The task is to find the share of Co replaced by Zn at which the mean nearest-neighbour distance of CoBr2 (single layer) reaches 2.5742 Å, within 0.0030 Å. This is determined by calculations with PBEsol in GPAW 26.7.0. Permitted settings for the runs: 0, 25, 50, 75 and 100 %.

The first run, at 0 %, gives 2.5367 Å. Starting from an end setting gave a result that is too low. The search therefore proceeds in the one direction left open, to 25 %, where the result is 2.5485 Å.

A straight line through the last two runs reaches the target at about 79 %. The nearest available setting is 75 %, which gives 2.5724 Å. This meets the target of 2.5742 Å within the tolerance, and the search stops here.